**What biaxial strain in the (100) plane gives GeSn (F222) the volume per atom we want?**

The question here is which biaxial strain in the (100) plane brings the volume per atom of GeSn (F222) to 22.718 Å³, within 0.040 Å³. We answer it with PET-MAD-S 1.6 calculations in UPET 0.3.1. The possible settings are -3.6, -2.4, -1.2 and 0 %. Runs at other values are not an option.

To begin with, a run at 0 % gives 23.221 Å³.
With the current value too high, we can use a simple physical fact. Stretching a crystal usually gives it more volume. Following this, the search moves to -1.2 % and obtains 22.935 Å³.
A linear estimate from the last two runs points to about -2.1 %. The nearest setting we can use is -2.4 %, and it gives 22.695 Å³.
That is close enough, and the search ends.